The search covers 11 crystals that contain copper. The goal is a density of states near the Fermi level within 0.03 states/eV per atom of 0.14 states/eV per atom, computed with OFR2 in VASP for one candidate after another. Earlier calculations give the volume per atom of each candidate:

| candidate | structure | volume per atom (Å³) |
|---|---|---|
| Ba2Cu2AsP | P-6m2 | 23.494 |
| Ta2Cu3 | I4/mmm | 13.975 |
| CuAu | CsCl type | 14.254 |
| InCuSn | half-Heusler | 20.942 |
| Cu3Sn | I4/mmm | 13.819 |
| Al4CuW | I4/mmm | 17.441 |
| V3Cu | Pm-3n | 12.692 |
| CuAg | CsCl type | 14.079 |
| VCu | CsCl type | 12.487 |
| Cu3SbSe4 | I-42m | 22.261 |
| BaNiCu2 | R3m | 20.003 |

The choice follows a trend from earlier results for crystals that contain copper: where the volume per atom is larger, the density of states near the Fermi level is mostly lower.

The first calculation, for CuAg, gives a density of states near the Fermi level of 0.31 states/eV per atom.

The result lies above the target. A crystal with a larger volume per atom comes next, Al4CuW (17.441 Å³), and gives 0.15 states/eV per atom.

With this result, the crystal fits the target of 0.14 states/eV per atom, and no further candidates are needed. The search took two runs.